Finding the pressure that gives CF4 (C2/c) a target volume per atom

Runs with SevenNet-0+D3(BJ) in SevenNet 0.13.0 are used to find the pressure at which the volume per atom of CF4 (C2/c) equals 10.93 Å³ within 0.20 Å³. Calculations are available only at the following settings: 0, 2, 4, 6 and 8 GPa.

The search begins at 0 GPa, with a result of 13.86 Å³. So far the result is too high. It is known that pressure lowers the volume per atom. The search therefore continues with 2 GPa and obtains 11.65 Å³. Moving further in the same direction, to 4 GPa, gives 10.88 Å³. Here the result meets the tolerance, and the search ends.